The question is at which strain along [1-100] under uniaxial stress the volume per atom of CdS (wurtzite) reaches 24.80 Å³, to within 0.01 Å³. Calculations with VASP 6.6.1 at the OFR2 level are used to answer it. Calculations are, however, available only at -2.25, -1.5, -0.75 and 0 %, so the answer must be drawn from these settings alone.

A first calculation at 0 % produces 24.96 Å³. It is known that stretching a crystal usually gives it more volume. As the result obtained so far is too high, the search moves accordingly to -1.5 %, where the value is 24.86 Å³. Taking the last two results to lie on a straight line gives an estimate of about -2.40 %, and the run is made at the nearest available setting, -2.25 %. It gives 24.80 Å³. This falls within the tolerance, and the search concludes after three runs.

A complete record of the runs, in the order made, is given in the table below.

```json
[
  {"strain (%)": 0, "volume per atom (Å³)": 24.96},
  {"strain (%)": -1.5, "volume per atom (Å³)": 24.86},
  {"strain (%)": -2.25, "volume per atom (Å³)": 24.80}
]
```